# In search of the right share of Li replaced by Pb: the lattice parameter c of LiAuO (I4/mmm)

The aim here is to find the share of Li replaced by Pb at which LiAuO (I4/mmm) attains a lattice parameter c of 4.298 Å, to within 0.040 Å. The answer comes from calculations with PET-OMat-S, run in UPET 0.3.1. Within this study, a crystal can be computed at 0, 8.33, 12.5 and 25 % only.

Starting at 0 % gives a value of 3.949 Å.

Since the first run already used an extreme setting and its result came out too low, there was no choice about the direction of the next step. That step was 8.33 %, with a result of 4.166 Å.

Drawing a straight line through the last two points places the target near 13.4 %. The run is made at 12.5 %, the nearest possible setting, and returns 4.285 Å.

The result falls within the tolerance, which concludes the search.

The runs described above are gathered here in a single table, arranged in the order of their execution.

| share replaced (%) | c (Å) |
|---|---|
| 0 | 3.949 |
| 8.33 | 4.166 |
| 12.5 | 4.285 |